The thickness of a film with (11-20) faces is varied until the electron affinity of YH2Cl (P6/mmm), calculated with PBEsol in VASP, lies within 0.1 eV of 3.3 eV. Calculations are available only at 3.8, 7.6, 11.4 and 15.2 Å.

A first run at 7.6 Å yields 3.5 eV.

A second run is needed to find the direction, as the value is too high. At 3.8 Å it gives 3.3 eV. The result is within the tolerance, and no further run is needed.